# Finding the pressure that gives Mg3ZnO4 (P4/mmm) a chosen density

The pressure is adjusted until the density of Mg3ZnO4 (P4/mmm) lies within 0.02 g/cm³ of 4.91 g/cm³. Each run uses PBEsol as implemented in VASP 6.6.1. The calculations are available only at the following settings: 0, 5, 10 and 20 GPa.

A first calculation is made at 0 GPa. It yields 4.45 g/cm³. The last result was too low. The correction follows from the fact that pressure raises the density. The next run was made at 5 GPa. This gave 4.57 g/cm³. A linear estimate from the last two results points to about 19.2 GPa. The run at 20 GPa, the closest available setting, gives 4.90 g/cm³. With this result, the target of 4.91 g/cm³ is met within the tolerance. The search is complete.